Searching among crystals that contain iron for a given volume per atom

The task is to find which of 11 crystals that contain iron has a volume per atom of 12.656 Å³, within 0.100 Å³. The volume per atom is calculated with PBEsol in VASP, one candidate at a time.

The following table lists the known mean atomic mass of every candidate.

```
candidate    structure  mean atomic mass (u)
VFeSi2            P2_1                    41
MnFe2Pd4Pt5       Pmm2                   131
Fe8Co4NiPd3       Pmm2                    66
Mn2FeCo3P3        Amm2                    48
AlFe2Si        Heusler                    42
FePd2Pt          F-43m                   116
Ga2FePt         P4/mmm                    98
FeNiW4B4          C2/m                    89
Fe2Ni4PdPt        Pmm2                    81
Al2Fe6C         P4/mmm                    45
FeNiPt            P3m1                   103
```

The choice is guided by what earlier results show for crystals that contain iron: a higher mean atomic mass usually comes with a larger volume per atom.

For AlFe2Si, the first candidate, the calculation gives a volume per atom of 10.698 Å³. The result lies below the target. We therefore turn to a crystal with a higher mean atomic mass, namely Fe2Ni4PdPt (81 u), and obtain 11.870 Å³. The two latest results, taken on a straight line, point to a mean atomic mass of roughly 107 u. We choose FeNiPt, whose mean atomic mass of 103 u is the nearest remaining, and obtain 12.602 Å³. This crystal is therefore the one we were looking for.